# Searching crystals that contain nitrogen for a given band gap

We look among 9 crystals that contain nitrogen for one whose band gap equals 4.680 eV to within 0.300 eV. Each candidate in turn receives an evGW@r2SCAN calculation in VASP. Before these calculations, we relax the crystal structures with r2SCAN.

Each candidate comes with a known mean atomic mass, listed here.

| candidate | structure | mean atomic mass (u) |
|---|---|---|
| LaN | rock salt | 76 |
| YN | rock salt | 51 |
| AlIn2N3 | Imm2 | 50 |
| CuBC4N4 | P-43m | 18 |
| Al3As2N | I-4m2 | 41 |
| LiN3 | C2/m | 12 |
| AlB2N3 | Imm2 | 15 |
| NaN3 | C2/m | 16 |
| AlGa2N3 | Imm2 | 35 |

The choice of the next candidate follows a trend seen in earlier results for crystals that contain nitrogen: a higher mean atomic mass mostly comes with a smaller band gap.

For LiN3, our first candidate, the calculation yields 7.964 eV. This result is too high, so we turn to a crystal with a higher mean atomic mass: AlGa2N3, whose mean atomic mass is 35 u. It gives 4.402 eV. With this crystal the search reaches its goal. It takes two runs in all.